Aim: a crystal among 9 crystals that contain tin with a band gap of 3.6 eV, within 0.2 eV. Method: G0W0@r2SCAN in VASP, one candidate at a time. The crystal structures were relaxed beforehand with r2SCAN. The candidates and their known mean atomic masses:

| candidate | mean atomic mass (u) |
|---|---|
| Li2SnF6 (P321) | 27.40 |
| BeSnSb2 (I-42d) | 92.81 |
| Cu2ZnSnS4 (I-4) | 54.93 |
| HfSn3O8 (I-42m) | 55.22 |
| Hf3SnO8 (Cmmm) | 65.18 |
| MgSn2PbTe4 (Imma) | 122.42 |
| SnO2 (Fd-3m) | 50.24 |
| Ba2ZrSnO6 (Fm-3m) | 58.06 |
| PtSnS4 (Imma) | 73.67 |

I guide the choice by a trend seen in earlier results for crystals that contain tin: those with a higher mean atomic mass mostly have a smaller band gap.

I begin with MgSn2PbTe4 and obtain a band gap of 0.4 eV. With the result below the target, I go to a lower mean atomic mass and calculate BeSnSb2 (92.81 u). It gives 0.6 eV. The value is below the target. I move to Hf3SnO8, whose mean atomic mass is lower (65.18 u), and obtain 3.7 eV. This crystal is the one I was looking for, so the search ends here.